# Setting the volume per atom of TiNbSi4 (F222) by varying the biaxial strain in the (010) plane

At what biaxial strain in the (010) plane does the volume per atom of TiNbSi4 (F222) reach 14.2 Å³, to within 0.1 Å³? We answer this with PBE calculations in VASP. Calculations are available only at -3.6, -2.4, -1.2 and 0 %, so the answer has to be one of these settings.

The first run, at 0 %, gives 14.5 Å³. -2.4 % is the next choice: the value is too high, and stretching a crystal usually gives it more volume. It yields 13.9 Å³. A straight line through the last two runs reaches the target at about -1.2 %. The nearest available setting is -1.2 %, which gives 14.2 Å³. This is within the tolerance, so the search ends here.